**The minimum direct gap of crystals of four elements: locating a target value**

Exercise: which of 16 crystals of four elements has a minimum direct gap of 1.04 eV, within 0.20 eV? The minimum direct gap is calculated with mBEEF in VASP, one candidate at a time. The structures used here come from an earlier relaxation with r2SCAN. The mean atomic mass is known in advance for each crystal. Here are the values.

| candidate | structure | mean atomic mass (u) |
|---|---|---|
| Sc2AlInN4 | Cm | 36 |
| Cu2ZnSnS4 | P-42m | 55 |
| Hf2InPt2Sb | I-42d | 164 |
| Zn2Cd2TeS3 | R3m | 72 |
| LaYV2O8 | I-4 | 38 |
| MgGaInO4 | R3m | 39 |
| Mg2Cd2TeS3 | R3m | 62 |
| Cu2ZnSnS4 | P-42c | 55 |
| Cu2ZnSnS4 | I-4 | 55 |
| CsP2H5O8 | P-1 | 20 |
| LiInSi2O6 | C2/c | 27 |
| Pb6Te3SeS2 | Pmmm | 147 |
| LaMgPO | R-3m | 53 |
| GaInCdO4 | R3m | 52 |
| Cu2ZnSnS4 | I-42m | 55 |
| Al2In2SbAs3 | Amm2 | 79 |

Among crystals of four elements, a higher mean atomic mass mostly goes with a smaller minimum direct gap. This is known from earlier results, and it guides our choice.

The search begins with LaMgPO, which gives 2.68 eV.

Too high. We move to a higher mean atomic mass and choose Zn2Cd2TeS3 (72 u). This gives 0.24 eV.

By a linear estimate, the target needs a mean atomic mass of about 66 u. The nearest crystal left is Mg2Cd2TeS3, with 62 u. Its value is 0.96 eV.

This matches the target of 1.04 eV, so this crystal is the answer.